Here is the question. Which of these 11 crystals of space group P-6m2 has a Fermi velocity of 6.233 ×10⁵ m/s, within 0.300 ×10⁵ m/s? We calculate the Fermi velocity one candidate at a time, with LDA in VASP 6.6.1. All structures had already been relaxed with PBEsol. The values here were calculated on those structures. The mean atomic mass is available for all candidates. Here are the values:

```
candidate  mean atomic mass (u)
Co3Ag                        71
TiNbN2                       42
In2Bi                       146
Ti2SiGe                      49
TaWN2                        98
Co3Ru                        69
Co3Pd                        71
MgCuO2                       30
HfTaN2                       97
CrWN2                        66
AlAu2Sn                     135
```

Earlier results for crystals of space group P-6m2 show a trend. Those with a higher mean atomic mass mostly have a higher Fermi velocity. We use this to guide the choice.

We start with Co3Ag. The result is 2.857 ×10⁵ m/s. The result is too low, so the next mean atomic mass should be higher. TaWN2 has 98 u. It gives 5.822 ×10⁵ m/s. That is too low. So we want a crystal whose mean atomic mass is higher. We take AlAu2Sn, with a mean atomic mass of 135 u. It gives 10.731 ×10⁵ m/s. Look at the window first. By our rule and the results, the mean atomic mass we want sits between 98 u and 135 u. Now look at what is left to try. Nothing untried lands between those two values. The nearest result came from TaWN2, with 5.822 ×10⁵ m/s.